This section describes a search among 10 crystals that contain tellurium for an effective hole mass of 0.291 mₑ, within a tolerance of 0.020 mₑ. Each candidate was calculated in turn with LDA as implemented in VASP 6.6.1. Before these calculations, the structures were relaxed with a different method, PBEsol.

For each candidate, the band gap is already known from earlier calculations, as listed below.

```json
[
  {"candidate": "Ge2SnTe2Se (P3m1)", "band gap (eV)": 0.3},
  {"candidate": "Zn3HgTe4 (Cm)", "band gap (eV)": 0.5},
  {"candidate": "Zn4TeSe3 (P-43m)", "band gap (eV)": 0.9},
  {"candidate": "Li8TeS3 (Pm-3m)", "band gap (eV)": 2.3},
  {"candidate": "Li8Te3S (Pm-3m)", "band gap (eV)": 2.2},
  {"candidate": "AlGaHgTe4 (I-4)", "band gap (eV)": 1.0},
  {"candidate": "KNaLi2Te2 (Pccm)", "band gap (eV)": 2.2},
  {"candidate": "KNaLi2Te2 (Pmma)", "band gap (eV)": 1.9},
  {"candidate": "Cd5Te4Se (I-4)", "band gap (eV)": 0.5},
  {"candidate": "ZnTeH4N2 (P2_1)", "band gap (eV)": 2.1}
]
```

In earlier results for crystals that contain tellurium, the band gap and the effective hole mass mostly rise together, so that a larger band gap goes with a larger effective hole mass. We use this to pick candidates. The search begins with Li8TeS3. Its effective hole mass is 0.598 mₑ. This is too high, so the next candidate should have a smaller band gap. We chose AlGaHgTe4, with a band gap of 1.0 eV, which gives 0.196 mₑ. The value lies below the target. A crystal with a larger band gap is therefore next: KNaLi2Te2 (Pmma), whose band gap is 1.9 eV. It gives 0.514 mₑ. We ended the search at this point. Both the values obtained so far and the rule used to pick candidates indicate that the wanted crystal should have a band gap between 1.0 eV and 1.9 eV. No candidate left untried lies in this window. The nearest value came from AlGaHgTe4 (0.196 mₑ).